**Selecting from crystals of three elements by minimum direct gap**

The goal is a minimum direct gap of 5.27 eV, within 0.10 eV. We test 12 crystals of three elements one by one, using PBE in CP2K. The structures come from an earlier relaxation with PBEsol. For each candidate, the known mean atomic mass is given below.

| candidate | structure | mean atomic mass (u) |
|---|---|---|
| YTaO4 | C2/c | 56 |
| YScN2 | P3m1 | 40 |
| Ca3GeSe4 | Pm-3m | 64 |
| Si7GeSn4 | Pm | 62 |
| Na2SO4 | Fddd | 20 |
| GeSnO4 | P-6m2 | 43 |
| Ga2TeS2 | I4_1md | 66 |
| Al2CS | P3m1 | 25 |
| Ga3AlAs4 | Pmm2 | 67 |
| Al5Ga2As7 | C2 | 57 |
| MgZn4O5 | P3m1 | 37 |
| SiGeO4 | P-42_1m | 27 |

This trend holds for crystals of three elements in earlier results: a higher mean atomic mass mostly means a smaller minimum direct gap. It guides the next choice.

A first calculation, for Ga3AlAs4, gives 0.77 eV. Since this is too low, a crystal with a lower mean atomic mass is taken next: Na2SO4, with a mean atomic mass of 20 u, which gives 5.20 eV. It meets the target within the tolerance. The search ends after two runs.